### BaSrTi2O6 (P4/mmm): search over strain along [001] under uniaxial stress for a target volume per atom

Goal: a volume per atom of 12.51 Å³ (within 0.01 Å³) for BaSrTi2O6 (P4/mmm), to be reached by adjusting the strain along [001] under uniaxial stress. All runs used rigid-ion Morse in LAMMPS 22 Jul 2025. Runs were possible only at -3, -1.5, 0, +1.5 and +3 %.

Run 1 was made at 0 % and gave 12.45 Å³.

The value so far was too low. Since stretching a crystal usually gives it more volume, the next run used +1.5 %, on the side this pointed to, and gave 12.51 Å³.

That met the target within the tolerance. The search was closed after two runs.